Candidates: 12 crystals that contain silicon. Target band gap: 2.784 eV, within 0.200 eV. Method: r2SCAN+D3(BJ)-ATM in the unnamed code, one candidate at a time. All crystal structures come from an earlier relaxation with r2SCAN.

Below, each candidate appears with its known mean atomic mass.

| candidate | mean atomic mass (u) |
|---|---|
| Ta3WSi8 (C2) | 79 |
| Ge2SiN4 (Cc) | 33 |
| Mg2SiGeN4 (P2_1) | 26 |
| TiSi2GeO8 (C2) | 25 |
| Ti2SiGeO8 (Immm) | 27 |
| Zr3HfSi8 (Pm) | 56 |
| TiSiO4 (Cmmm) | 23 |
| SiGeO4 (C222_1) | 27 |
| Ga2SiGeO7 (Cm) | 32 |
| SiGe5Sn4 (Imm2) | 87 |
| Mg2SiGeO6 (C2/m) | 25 |
| In2SiGeO7 (Cm) | 40 |

The choice is guided by earlier results for crystals that contain silicon. There, a higher mean atomic mass usually means a smaller band gap. First up: Ga2SiGeO7, with a calculated band gap of 3.573 eV. The result exceeds the target. So the search moves to a higher mean atomic mass, picking In2SiGeO7 (40 u). The result is 3.187 eV. The value lies above the target. A candidate with a higher mean atomic mass is needed. Zr3HfSi8, at 56 u, gives 0.000 eV. The search is complete, with three runs made in total. It did not find the wanted crystal. Its mean atomic mass should be between 40 u and 56 u, judging by the results and the search rule. The untried candidates all lie outside that range. In2SiGeO7's result of 3.187 eV was the closest.